We want the biaxial strain in the (001) plane at which AuSn2Sb2 (Aea2) has a density of 8.278 g/cm³, give or take 0.008 g/cm³. To find it we run SevenNet-0 calculations with SevenNet. We're limited here, because the only settings available for a run are -1, 0, +1 and +2 %.

Beginning at 0 %, the result is 8.384 g/cm³. What we have so far is too high. Physics helps here: stretching a crystal usually lowers its density. Following that, the next setting is +2 %, and it gives 8.277 g/cm³. That result is within the tolerance, and the search ends. Between the runs, an interpolation puts the exact value of 8.278 g/cm³ at about +1.98 %.